Our goal here is a density of states near the Fermi level of 0.73 states/eV per atom for VAlO3 (R-3), within 0.01 states/eV per atom. We vary the thickness of a film with (0001) faces and calculate each setting with PBE in SIESTA 5.4.2. We take the crystal structures as relaxed beforehand with PBEsol, and compute everything here on top of them. We can only run calculations at 4.5, 9.1, 13.6 and 18.2 Å, so those are the settings we have to work with.

We begin with 18.2 Å, which gives 0.62 states/eV per atom.
Starting at an end of the range, we get a value that is too low. That leaves one direction to search in. 13.6 Å comes next and gives 0.66 states/eV per atom.
That step goes the right way but not far enough, so we push on to 9.1 Å, which gives 0.73 states/eV per atom.
Close enough: the result sits within the tolerance, so the search ends here.

Here are all the runs we just went through, in the order we made them.

| thickness (Å) | DOS within 0.2 eV of the Fermi level (states/eV per atom) |
|---|---|
| 18.2 | 0.62 |
| 13.6 | 0.66 |
| 9.1 | 0.73 |